A search was made for the biaxial strain in the (0001) plane that brought the volume per atom of Si7C3 (R3m) to 13.28 Å³, within 0.02 Å³, using calculations with PET-OMAD-S in UPET. The calculations were restricted to -1.5, -0.75, 0, +0.75 and +1.5 %, and no other settings were available.

The initial setting was +0.75 %, for which 13.55 Å³ was obtained.

The current value was too high, and because stretching a crystal usually gives it more volume, the search turned to the side this implied. At 0 % the result was 13.42 Å³.

The last two results, joined by a straight line, pointed to roughly −0.81 %. Since −0.75 % was the nearest available setting, the run was made there, giving 13.29 Å³.

As this was within the tolerance, the search stopped at that point.

The runs described above are listed below in the order in which they were made.

```json
[
  {"strain (%)": 0.75, "volume per atom (Å³)": 13.55},
  {"strain (%)": 0, "volume per atom (Å³)": 13.42},
  {"strain (%)": -0.75, "volume per atom (Å³)": 13.29}
]
```